The aim is to find the biaxial strain in the (010) plane at which Ca3SbP (Pmm2) has a minimum optical phonon frequency of 77.8 cm⁻¹, to within 0.2 cm⁻¹. The runs use PET-MAD-S 1.6 in UPET. The available settings are -2.25, -1.5, -0.75 and 0 %, and no others.

The first run, at -2.25 %, gives 78.4 cm⁻¹. Too high on the first run, at the edge of the range. Only one direction is left to search. With -1.5 %, the result is 77.8 cm⁻¹. This meets the target, and we stop.